**Target formation energy within crystals that contain rhodium**

The target is a formation energy of -0.89 eV/atom, within 0.04 eV/atom. The candidates are 9 crystals that contain rhodium. One candidate at a time is calculated with revPBE in SIESTA. The mean atomic mass of each candidate is already known. The table lists it.

```
candidate,structure,mean atomic mass (u)
Co9Rh2Ir,P-62m,77.4
RhRu2,C2/c,101.7
Al8PtRh2Ru,C2/m,59.8
Co9RhIr2,P-62m,84.8
PtRh,R-3m,149.0
AlRh,CsCl type,64.9
ZrRh,CsCl type,97.1
Al2RhRu,P4/mmm,64.5
Al2NiRh,P4/mmm,53.9
```

Among crystals that contain rhodium, a higher mean atomic mass mostly goes with a higher formation energy. This rule comes from earlier results. It is used to pick the next candidate.

Candidate one is Co9Rh2Ir. The calculated value is 0.04 eV/atom.

The target is lower. Hence Al2NiRh is tried, whose mean atomic mass is lower at 53.9 u. Its value is -0.86 eV/atom.

With -0.86 eV/atom, Al2NiRh lies within the tolerance. The search is complete after two runs.